This section looks for the pressure that gives TaMoTe2S2 (P3m1) a volume per atom of 21.92 Å³, allowing a tolerance of 0.06 Å³. The calculations were carried out with rev-vdW-DF2 in CP2K. It should be said that runs could only be carried out at 0, 1, 2 and 3 GPa, and no intermediate settings were considered.

The first run, at 0 GPa, gives 22.46 Å³. It is known that pressure lowers the volume per atom. As the result up to this point was too high, this pointed towards 1 GPa, which gave 21.96 Å³. This is close enough to 21.92 Å³ to meet the tolerance, and so the search ended.